The aim is to find, among 11 crystals that contain niobium, a crystal whose transverse speed of sound is 4.52 km/s, to within 0.10 km/s. Candidates are calculated one after the other using PBEsol in the unnamed plane-wave code. From earlier calculations, the candidates have the following values of volume per atom.

```
candidate           volume per atom (Å³)
NbPt3 (Cu3Au type)                15.422
Nb2Mo (P-3m1)                     16.648
TaNbMo2 (Cmmm)                    16.321
TiNbCu2 (Pmmm)                    14.053
Ti2NbC2N (I4mm)                   10.125
Nb2RuC (P6_3/mmc)                 13.540
Nb2CoSi2 (Immm)                   13.866
Nb3CN2 (Amm2)                     11.488
Nb8Ru (I4/mmm)                    16.955
Nb2N3 (P-3m1)                     10.266
TaNbW2 (P4/mmm)                   16.489
```

As a guide, earlier results show that crystals that contain niobium with a larger volume per atom mostly have a lower transverse speed of sound.

The first crystal calculated is Nb8Ru. Its transverse speed of sound is 2.53 km/s.

That is too low, so the next candidate has a smaller volume per atom: Nb2RuC, with 13.540 Å³. It gives 3.07 km/s.

Too low. Moving to a smaller volume per atom, the next choice is Nb2N3 (10.266 Å³), which yields 4.72 km/s.

Too high. Moving to a larger volume per atom, the next choice is Nb3CN2 (11.488 Å³), which yields 4.59 km/s.

This crystal is within the tolerance, and the search is complete.